Choosing the share of Si replaced by Ga for a wanted lattice parameter c of Si (P6_3/mmc)

Which share of Si replaced by Ga brings the lattice parameter c of Si (P6_3/mmc) to 6.3600 Å, within 0.0080 Å? PET-OMat-S calculations in UPET 0.3.1 give the answer. We can run at 0, 2.78, 6.25 and 25 % only.

A first run at 0 % yields 6.3448 Å. The opening run took the outermost setting and fell short of the target. This leaves a single direction open. Moving to 6.25 % gives 6.3882 Å. The linear estimate from the last two runs is about 2.2 %, so the next run is at 2.78 %, the nearest setting: 6.3648 Å. The target, 6.3600 Å, is reached within tolerance, so the search ends here after three runs.